### Young's modulus among crystals of three elements

The aim is to identify, among 11 crystals of three elements, a crystal whose Young's modulus is 144.76 GPa within 10.00 GPa. Calculations with LDA in CP2K 2026.2 are performed on one candidate at a time. The volumes per atom of the candidates are known from previous calculations and are given below.

```
candidate  structure  volume per atom (Å³)
Sc3BBi         Pm-3m                19.131
PTeI            P3m1                28.396
Ti4CN3         Pm-3m                 9.201
Cd2SeS          R-3m                20.688
Sc3InB         Pm-3m                19.222
Zr2SeS3         P3m1                21.629
BiSb3S6          R3m                23.150
MoSiGe          I4mm                13.799
Al3P2N         I-4m2                16.071
Al3SbAs2        P3m1                24.273
Cd2AsP3           C2                21.942
```

Among crystals of three elements, previous calculations indicate that a larger volume per atom generally accompanies a lower Young's modulus. The search is directed accordingly. For Zr2SeS3, the first candidate, the Young's modulus is found to be 72.21 GPa. Because this value is below the target, the next calculation concerns Sc3InB, whose volume per atom is smaller, at 19.222 Å³. It returns 140.08 GPa. The value lies within the tolerance of the target, and the crystal sought has been identified after two runs.